The question is this. At what pressure does the minimum optical phonon frequency of Ga3InSb4 (R3m) reach 26 cm⁻¹, within 1 cm⁻¹? We answer it with PBE calculations in the unnamed plane-wave code. The available settings are 0, 2, 4 and 8 GPa. No others can be run.

The first run is at 2 GPa. It gives 28 cm⁻¹. The result lies above the target, and one run gives no direction. So we also run at 4 GPa, which gives 25 cm⁻¹. This is within the tolerance, so the search ends. For a more precise answer, interpolate between the runs. Exactly 26 cm⁻¹ corresponds to about 3.33 GPa.